A search over biaxial strain in its plane for the wanted mean nearest-neighbour distance of AlAuSe2 (single layer)

Which biaxial strain in its plane brings the mean nearest-neighbour distance of AlAuSe2 (single layer) to 2.465 Å? We accept anything within 0.001 Å. To find out, we run RPBE in VASP. There are runs at 0, +0.75, +1.5 and +3 %. Those are the only settings we can use.

The first run is at +0.75 %. It gives 2.457 Å. Right now we are too low. From physics, stretching a crystal usually moves its atoms apart. So the next run should use +1.5 %. That run gives 2.460 Å. The last two runs define a straight line. That line reaches the target around +2.75 %. So we go to +3 %, which gives 2.465 Å. So +3 % is our answer. Its value of 2.465 Å lies within the tolerance. That took three runs.